The question is which of 9 crystals that contain bromine has a volume per atom of 10.0 Å³, within 0.7 Å³. The volume per atom is calculated one candidate at a time with r2SCAN+rVV10 in VASP 6.6.1.

Each candidate's mean atomic mass is already known. The table below shows these values.

```
candidate  structure  mean atomic mass (u)
PH4Br          F-43m                 19.15
RbBr       rock salt                 82.69
TlBr       CsCl type                142.14
HBr           Cmc2_1                 40.46
KBr        CsCl type                 59.50
KBr        rock salt                 59.50
BePbBr6          R-3                 86.95
SrHfBr6          R-3                 93.19
SrHfBr6        Fm-3m                 93.19
```

Earlier results for crystals that contain bromine show that those with a higher mean atomic mass mostly have a larger volume per atom. This trend guides the choice of candidates. The calculation for SrHfBr6 (R-3) comes first. It yields 34.4 Å³. Too high, so we move to a lower mean atomic mass. The candidate is PH4Br, at 19.15 u. The calculation yields 10.4 Å³. This is the crystal that was looked for. No further candidates need to be checked.